For TaVO5 (P2_1/m), the pressure is varied until the mean nearest-neighbour distance reaches 1.8251 Å within 0.0020 Å. All runs use MACE-MPA-0 in MACE 0.3.16. Runs are available only at the following settings: 0, 5, 10 and 20 GPa.

A first calculation at 0 GPa gives 1.8304 Å. 10 GPa is chosen next because the value is too high and pressure usually brings the atoms closer together. The calculation returns 1.8152 Å. The linear estimate from the last two runs is about 3.5 GPa. The run at 5 GPa, the closest available setting, gives 1.8253 Å. The target of 1.8251 Å is met within the tolerance after three runs.